Goal: an ionisation energy of 5.1 eV (tolerance 0.1 eV) among 14 films that contain magnesium. Method: PBE0@PBE in GPAW 26.7.0, one candidate per run. The crystal structures were relaxed beforehand with r2SCAN.

For each candidate, the band gap from earlier calculations is as follows.

```
candidate           crystal structure    film  band gap (eV)
Mg3Zn2CdTe6(10-10)               P31m  20.1 Å            3.1
MgZnSe2(11-20)                   P3m1   8.3 Å            4.1
Mg3Se2S(11-20)                   P3m1   4.1 Å            4.5
MgGeO2(001)                      Pnma  15.1 Å            3.0
Mg5Te3Se2(100)                   C2/m   4.6 Å            3.0
BaMgC2O6(11-20)                  R-3m  10.1 Å            6.7
Mg4PBr5(10-10)                  P-62m  13.6 Å            3.9
MgSb2O6(100)                 P4_2/mnm   4.7 Å            4.2
Mg3P2(111)                      Pn-3m  10.4 Å            2.7
MgO(110)                    rock salt  19.3 Å            4.5
MgTe(110)                   rock salt   4.2 Å            3.0
MgCdSeS(11-20)                   P3m1  12.5 Å            3.4
MgBeSe2(11-20)                   P3m1   9.7 Å            4.6
Mg3SnPb2Se6(010)                 C2/m  18.5 Å            1.5
```

To choose among the candidates, I rely on earlier results for films that contain magnesium, which show that those with a larger band gap mostly have a higher ionisation energy.

My first calculation was for Mg3Se2S(11-20). It gave 7.1 eV. To bring the value down, I picked MgGeO2(001), with a smaller band gap (3.0 eV), and got 6.1 eV. A straight line through the last two results puts the target at a band gap of about 1.5 eV. Of the remaining candidates, Mg3SnPb2Se6(010) comes nearest (1.5 eV), and it gave 4.6 eV. To bring the value up, I picked Mg3P2(111), with a larger band gap (2.7 eV), and got 5.0 eV. This is the crystal the search was meant to find, and no further candidates need checking.